The target is a band gap of 4.398 eV, within 0.200 eV. The candidates are 9 crystals of four elements. They are calculated one after the other with HSE06 in VASP 6.6.1. The crystal structures were relaxed beforehand with r2SCAN. For guidance, here is the known mean atomic mass of each candidate:

| candidate | structure | mean atomic mass (u) |
|---|---|---|
| ScGa11Ge6O30 | P1 | 35.99 |
| GaIn4B3Sb8 | P3m1 | 95.97 |
| InPbAsSe | R3m | 118.98 |
| KLaRu2O6 | I-42m | 47.61 |
| SrGaBO4 | Pnma | 33.16 |
| Zr2SiGeO8 | I-4 | 34.26 |
| CdPbSeS | R3m | 107.66 |
| Si2GeSnO8 | Pm | 31.29 |
| SrZrAl2O6 | R32 | 32.88 |

Earlier results for crystals of four elements show that a higher mean atomic mass mostly goes with a smaller band gap. This guides the choice among these candidates. For the first candidate, InPbAsSe, the band gap is 0.823 eV. Since the result is too low, the next choice is KLaRu2O6, with a lower mean atomic mass of 47.61 u. The calculation gives 0.000 eV. With KLaRu2O6, the value went the wrong way. The mean atomic mass alone does not decide the outcome. We go on. Since the result is too low, the next choice is Si2GeSnO8, with a lower mean atomic mass of 31.29 u. The calculation gives 4.332 eV. This crystal is the one we were looking for. The search ends after three runs.